The biaxial strain in the (10-10) plane is sought at which ZnGeN2 (R-3m) has a minimum direct gap of 0.71 eV, to within 0.02 eV. The minimum direct gap is calculated with PBEsol using VASP 6.6.1. Calculations are available only at the following settings: 0, +0.5, +1 and +1.5 %.

Starting at 0 %, the calculation returns 1.02 eV. The first run used the extreme setting at one end of the available range, and its value was already too high. Only settings on one side of it could therefore bring the value down, and the next run used +1 %, which gave 0.91 eV. The direction was correct but the step too small. Continuing to +1.5 % gives 0.71 eV. This meets the target within the tolerance. In total, three runs were needed.